Task: find the isotropic strain that brings the volume per atom of Te (P3_121) to 41.87 Å³ (tolerance 0.30 Å³). Method: PBE, program: the unnamed code. Only the following settings are available for calculation: 0, +2.9, +3.82 and +5.92 %.

A first calculation at +3.82 % returns 39.31 Å³.

With the value too low, the next setting is chosen on the side indicated by physics: a stretched lattice has more volume per atom. This gives +5.92 %, with the result 41.75 Å³.

The tolerance is met, so no further run is needed.